## Screening crystals of space group Imm2 by maximum zone-centre phonon frequency without LO shift

We want a crystal with a maximum zone-centre phonon frequency without LO shift of 573 cm⁻¹, to within 20 cm⁻¹, from a list of 12 crystals of space group Imm2. The calculations, with MACE-MPA-0 in MACE 0.3.16, go one candidate at a time. Previous calculations have established the volume per atom of every candidate. These values are collected in the following table.

```
candidate   volume per atom (Å³)
Si5Ge4C                    19.21
HfTiNbO6                   10.40
BaSrSn2Se6                 29.74
YSc3InN5                   12.48
GaIn2Sb3                   33.86
TaNbSb2                    21.52
ZrNb2V2N5                  10.44
TiMo3CN                    12.32
Zr3MoN2                    15.27
AlIn2Sb3                   33.83
Cd2MoC2                    18.66
In3Sb2As                   33.94
```

Previous results for crystals of space group Imm2 point to a pattern. Those with a larger volume per atom tend to have a lower maximum zone-centre phonon frequency without LO shift, and this pattern steers the search.

Starting with GaIn2Sb3, we find a maximum zone-centre phonon frequency without LO shift of 196 cm⁻¹. To bring the value up toward the target, we take Zr3MoN2, with a smaller volume per atom of 15.27 Å³. Its result is 471 cm⁻¹. Too low, so we move to a smaller volume per atom. The choice is HfTiNbO6, whose volume per atom is 10.40 Å³, and its result is 620 cm⁻¹. A linear estimate from the two latest results suggests a volume per atom of roughly 11.94 Å³. Among those not yet tried, TiMo3CN is nearest, with 12.32 Å³. Its result is 576 cm⁻¹. This result is within the tolerance, and so this crystal is the answer to the search.